# Dependence of the lattice parameter c of Ba2AuSbS4 (Pmmm) on pressure

To locate the pressure that brings the lattice parameter c of Ba2AuSbS4 (Pmmm) to 9.880 Å (tolerance 0.010 Å), we carried out a series of r2SCAN+D3(BJ) calculations with VASP. Calculations are available only at the following settings: 0, 0.5, 1 and 1.5 GPa.

The search started at 1 GPa with a result of 9.778 Å. It is known that pressure usually shortens the lattice parameters. As the value so far was too low, the search moved to 0.5 GPa, where the result was 9.877 Å. This agrees with the target of 9.880 Å within the tolerance, and the search ends after two runs.